**Selection from crystals that contain cobalt on the basis of volume per atom**

A crystal with a volume per atom of 10.84 Å³, within 0.30 Å³, was searched for among 12 crystals that contain cobalt. To this end, the volume per atom was computed with GPAW, using LDA, for one candidate at a time. The candidates are listed below together with their known mean atomic mass.

| candidate | structure | mean atomic mass (u) |
|---|---|---|
| ZnCoO2 | P-6m2 | 39.08 |
| TaCoSi | half-Heusler | 89.32 |
| Nb3Co3Si2Ge | P-6 | 64.92 |
| TiCoP | half-Heusler | 45.92 |
| Al4Co3Os | Im-3m | 59.37 |
| CoRu | CsCl type | 80.00 |
| ZrCo6Si6 | P6/mmm | 47.18 |
| Co2NiSn6 | P-3m1 | 98.76 |
| LaYCo2O6 | R32 | 44.17 |
| CeYCo4Si4 | C2/m | 57.71 |
| CoBiS3 | P4mm | 72.82 |
| TaAlCo6 | P4/mmm | 70.19 |

Among crystals that contain cobalt, a higher mean atomic mass has been found in earlier results to go mostly with a larger volume per atom, and the selection was guided accordingly.

1. The calculation for TaCoSi, chosen as the first candidate, yielded 14.14 Å³.
2. This result is too high, so a crystal with a lower mean atomic mass was chosen next: TaAlCo6, whose mean atomic mass is 70.19 u. It gave 10.87 Å³.

Since this result lies within the tolerance, the search was concluded with this crystal.